**Among films that contain silicon, one crystal with the wanted ionisation energy**

Calculations with LDA in GPAW are made for one candidate after another, to find which of 8 films that contain silicon has an ionisation energy of 6.76 eV within 0.08 eV. Values of band gap from prior calculations are available for all candidates:

| candidate | crystal structure | film | band gap (eV) |
|---|---|---|---|
| Si3Ge(100) | C2/m | 12.6 Å, H-capped | 0.7 |
| SiGeSnN4(010) | P2_1/m | 7.8 Å | 0.2 |
| SiS2(110) | I-42d | 17.1 Å | 2.2 |
| SiGe3(11-20) | R3m | 5.9 Å, H-capped | 1.3 |
| SiGe(001) | Pmma | 11.0 Å, H-capped | 1.0 |
| Si4SeO7(110) | – | 12 Å, Se at the surface | 2.4 |
| Ge2SiN4(010) | P2_1/m | 6.0 Å | 1.4 |
| Si4Ge3C(010) | Cm | 3.7 Å | 0.7 |

Earlier results for films that contain silicon show that those with a larger band gap mostly have a higher ionisation energy. This guides the choice of candidates. The first candidate is Si3Ge(100), whose ionisation energy comes out as 4.76 eV. The result falls short of the target, so the search turns to a larger band gap. With Si4SeO7(110), whose band gap is 2.4 eV, the value is 6.76 eV. This matches the target of 6.76 eV within the tolerance, so the search is complete.